Among 9 films with (100) faces that contain germanium, the question is which has a work function of 3.737 eV, within 0.040 eV. To answer it, candidates are calculated in turn with r2SCAN in VASP. Previous calculations provide the mean nearest-neighbour distance of each candidate. They are listed in the table below.

```
candidate,crystal structure,film,mean nearest-neighbour distance (Å)
NiPdGe2(100),Pmn2_1,3.5 Å,2.44
NaAlGe(100),P4/nmm,6.2 Å,2.73
CaPd2Ge2(100),I4/mmm,6.4 Å,2.58
PdPtSiGe(100),Pmn2_1,7.2 Å,2.40
TiNiSiGe(100),Pmn2_1,7.7 Å,2.41
Pt2SiGe(100),Pmn2_1,7.3 Å,2.40
LaIrGe3(100),I4mm,6.6 Å,2.58
LaNi2Ge2(100),I4/mmm,6.2 Å,2.47
TiSiGe(100),Fdd2,6.1 Å,2.51
```

To choose among the candidates, we use what earlier results for films with (100) faces that contain germanium show: a larger mean nearest-neighbour distance mostly comes with a smaller work function.

For TiSiGe(100), the first candidate, the calculated work function is 4.075 eV. Because this is too high, we try LaIrGe3(100), which has a larger mean nearest-neighbour distance (2.58 Å), and obtain 4.092 eV. Contrary to the rule of thumb, LaIrGe3(100) takes the value further from the target. Clearly the mean nearest-neighbour distance is not the only factor, and we go on. Since the result lies above the target, we turn to a crystal with a larger mean nearest-neighbour distance. This is NaAlGe(100), at 2.73 Å, and it gives 3.743 eV. The search ends with this crystal, after three runs.